Suppose we need the lattice parameter b of HfTi2NbSi4 (Pmmm) to be 4.522 Å, within 0.010 Å. We find the pressure that achieves this by calculating with PET-MAD-S 1.6 in UPET at one setting after another. Runs were not possible at arbitrary settings. We could use 0, 2.5, 5, 7.5 and 10 GPa and no others.

To start, we try 2.5 GPa, which gives 4.461 Å.

The result so far is too low. Since pressure usually shortens the lattice parameters, the next setting should lie on the side that corrects this, so we ran 0 GPa, which gave 4.518 Å.

The value is within the tolerance, which completes the search after two runs.